TaNb2Al7Co2 (Cm): adjusting strain along [010] under uniaxial stress to obtain a required uniaxial stress

This brief records a search for the strain along [010] under uniaxial stress that brings the uniaxial stress of TaNb2Al7Co2 (Cm) to 2.113 GPa, to within 0.400 GPa, using PBEsol as implemented in VASP 6.6.1. Results can be obtained at -1.5, -0.75, +0.75 and +1.5 %. Intermediate or additional settings are not available.

The search begins at -0.75 %, which gives -2.286 GPa.

At this stage the result is too low. It is known that more stretching needs more tensile stress. The search therefore moves to +1.5 %, where the value is 4.091 GPa.

From the last two runs, a linear estimate puts the target at approximately +0.80 %. The nearest setting that can be used is +0.75 %, which gives 2.115 GPa.

This lies within the tolerance, and the search ends here.